Calculations with PBEsol in VASP 6.6.1 are used to find a pressure for Fe2NiPd (P3m1). At that setting, the density should equal 9.714 g/cm³ within 0.060 g/cm³. Runs are possible at 0, 5, 10 and 15 GPa, and at no other setting.

We begin at 0 GPa. The result is 9.483 g/cm³. So far the result is too low. It is known that pressure raises the density. The search therefore moves to 10 GPa. The value there is 9.918 g/cm³. On a linear estimate, the target lies at about 5.3 GPa. The nearest setting we can use is 5 GPa. There the value is 9.708 g/cm³. This is within the tolerance. No further run is needed.